## Finding the thickness of a film with (110) faces that gives a target electron affinity for Si2N2O (Cmc2_1)

For Si2N2O (Cmc2_1), I searched for the thickness of a film with (110) faces that gives an electron affinity of 3.100 eV within 0.020 eV, using PBE in Quantum ESPRESSO. The setting can only take the values 4.7, 9.4, 14.2 and 18.9 Å.

I began at 4.7 Å and got 3.438 eV.

Too high at the extreme setting means the remaining settings are all on one side. The next run uses 9.4 Å and returns 3.091 eV.

That is close enough to 3.100 eV to be within the tolerance, so no further runs are needed.